Using CP2K with optB88-vdW, we search for the biaxial strain in the (10-10) plane at which the volume per atom of ScGaN2 (R-3m) equals 10.656 Å³ to within 0.010 Å³. For this question, results are available only for -0.5, 0, +0.5 and +1 %.

The first run, at +1 %, gives 10.788 Å³. We know that stretching a crystal usually gives it more volume. With the current value too high, this points to +0.5 % as the next setting, and the run there gives 10.722 Å³. A linear estimate from the last two runs points to about 0.00 %. The nearest setting we can use is 0 %, and it gives 10.656 Å³. This value is close enough to the target, so the search is finished.